At which biaxial strain in the (001) plane does the volume per atom of Si2Ge3Sn (I-4m2) reach 24.49 Å³, within 0.05 Å³? This was determined by PBE calculations in CP2K. The available settings are limited to -1.5, -0.75, 0, +0.75 and +1.5 %.

The value obtained at +0.75 %, the starting point, is 24.75 Å³. So far the value is too high. It is known that stretching a crystal usually gives it more volume. The search therefore continues with -0.75 %, and the result is 24.28 Å³.

From a linear estimate based on the last two runs, about -0.08 % is expected to give the target. The calculation is therefore run at 0 % and returns 24.51 Å³. The tolerance is satisfied with this run, which concludes the search after three runs.